Which pressure brings YCd3 (Fm-3m) to the desired minimum optical phonon frequency

The question was at which pressure the minimum optical phonon frequency of YCd3 (Fm-3m) comes to 106.82 cm⁻¹, within 0.70 cm⁻¹. I answered it by calculations with r2SCAN in VASP 6.6.1. Please keep in mind that the runs are restricted to 0, 1, 2, 3 and 4 GPa.

The calculation at 4 GPa, the first of the series, gave 109.78 cm⁻¹. With the extreme setting of the first run giving too high a result, every remaining candidate lay on a single side of it. Of these, 2 GPa was tried next, and the calculation returned 103.33 cm⁻¹. The last two runs, joined by a straight line, suggest about 3.1 GPa. At 3 GPa, the nearest setting available, the result was 106.63 cm⁻¹. As this is within the tolerance, no further runs were needed. The search took three runs in total.